The goal is to find the strain along [110] under uniaxial stress at which the minimum direct gap of SnO2 (rutile) comes to 1.767 eV, give or take 0.007 eV. The tool for this is r2SCAN+rVV10, run in the unnamed code. Runs were possible at a fixed set of values, namely -0.8, 0, +0.8 and +1.6 %.

A first run at 0 % returns 1.815 eV. So far the value is too high. To learn which way to move, we also run at −0.8 %. That gives 1.862 eV. Following a straight line through the last two points leads to about +0.82 %. The nearest setting on offer is +0.8 %, and it yields 1.768 eV. This result is close enough to the target of 1.767 eV. The search is over after three runs.